# Setting the volume per atom of AlP (zinc blende) by adjustment of pressure

This memo describes a search for the pressure at which AlP (zinc blende) has a volume per atom of 19.94 Å³, with a tolerance of 0.06 Å³. The calculations use PET-OMAD-S in UPET. Calculations are available only at the following settings: 0, 1.5, 3 and 4.5 GPa.

The starting point is 0 GPa. The result there is 20.47 Å³.

The value so far is too high. Since pressure lowers the volume per atom, the next run uses 1.5 GPa, which gives 20.11 Å³.

The previous step moved toward the target without reaching it. A run further on, at 3 GPa, yields 19.79 Å³.

The search ends without a setting that satisfies the tolerance. Between the adjacent settings 1.5 GPa and 3 GPa the result crosses 19.94 Å³, but neither value is close enough. Of the two, 3 GPa comes closest with 19.79 Å³. Interpolating linearly, the target would be reached at about 2.3 GPa.

The table below lists each run described above, in the order performed.

| pressure (GPa) | volume per atom (Å³) |
|---|---|
| 0 | 20.47 |
| 1.5 | 20.11 |
| 3 | 19.79 |